This entry records a search over biaxial strain in the (100) plane for Si3Ge (P2/m). The target is a maximum zone-centre phonon frequency without LO shift of 494.62 cm⁻¹, within 0.80 cm⁻¹, and each run is a PBEsol calculation in the unnamed code. The available runs cover -2.4, -1.6, -0.8 and 0 % and nothing in between.

I start at −0.8 % and get 499.87 cm⁻¹.

The value is too high. With a single run I cannot tell the direction, so I make a second run at −1.6 %, which gives 508.23 cm⁻¹.

By a linear estimate from the last two runs, the target lies near −0.30 %. I run the closest available setting, 0 %, and get 494.35 cm⁻¹.

That is within the tolerance, so I ended the search here after three runs.

I list the runs below in the same order as I carried them out.

```
strain (%)  max. phonon at Γ, no LO shift (cm⁻¹)
−0.8                                      499.87
−1.6                                      508.23
0                                         494.35
```